Finding the share of S replaced by O at which CaS (rock salt) reaches a set mean nearest-neighbour distance

The task is to find the share of S replaced by O at which CaS (rock salt) has a mean nearest-neighbour distance of 2.68 Å, to within 0.02 Å. I use PBE in VASP 6.6.1 for the runs. Calculations can be run at 0, 25, 50, 75 and 100 %, but not at values in between or beyond these.

Starting at 100 %, I get 2.42 Å.

Because the first run, at the end of the range, gave a value that was too low, I could only move in one direction. I chose 75 % and obtained 2.56 Å.

A linear estimate from the last two runs puts the target near 54 %, so I run at 50 %, the closest setting available. It gives 2.68 Å.

That is within the tolerance, so the search stops here.

For reference, here are all the runs from this workflow in the order in which they were carried out.

| share replaced (%) | mean nearest-neighbour distance (Å) |
|---|---|
| 100 | 2.42 |
| 75 | 2.56 |
| 50 | 2.68 |